## Screening crystals of space group I-42m by effective hole mass

We are looking for a crystal among 13 crystals of space group I-42m whose effective hole mass is 1.07 mₑ, give or take 0.04 mₑ. Each candidate is calculated separately with LDA in GPAW 26.7.0.

For each candidate, the minimum direct gap is known from previous calculations:

| candidate | minimum direct gap (eV) |
|---|---|
| AlGa6InAs8 | 0.5 |
| Rb2AlInSe4 | 2.1 |
| ZnCu2SiSe4 | 0.4 |
| YScAl2O6 | 3.0 |
| Al4GeSb2Se | 0.7 |
| Al4AsP3 | 1.4 |
| GaCu2BS4 | 0.7 |
| Ga3AlAs4 | 0.8 |
| ScGaCu2S4 | 1.1 |
| ScAl2BiO6 | 2.7 |
| ZnCu2SiS4 | 1.3 |
| In4AsP3 | 0.4 |
| Al3InP4 | 1.6 |

For crystals of space group I-42m, earlier results suggest that the minimum direct gap and the effective hole mass rise together: a larger minimum direct gap mostly means a larger effective hole mass. The choice of candidate follows this rule.

The first candidate is Al4AsP3, and its effective hole mass comes out as 0.32 mₑ. We are below the target. The next crystal, YScAl2O6, has a larger minimum direct gap (3.0 eV) and gives 1.03 mₑ. This is the crystal we were looking for, so the search stops here.